The question here is at which biaxial strain in the (10-10) plane the mean nearest-neighbour distance of Ti2O3 (R-3c) reaches 1.9996 Å, within 0.0005 Å. I answered it with PBEsol calculations in Quantum ESPRESSO. We were limited to runs at -0.5, 0, +0.5 and +1 %.

At +0.5 %, the first run gives 2.0017 Å.

So far the result is too high. Since stretching a crystal usually moves its atoms apart, the next setting should be 0 %. The run with 0 % gives 1.9997 Å. This is within the tolerance. The search is complete.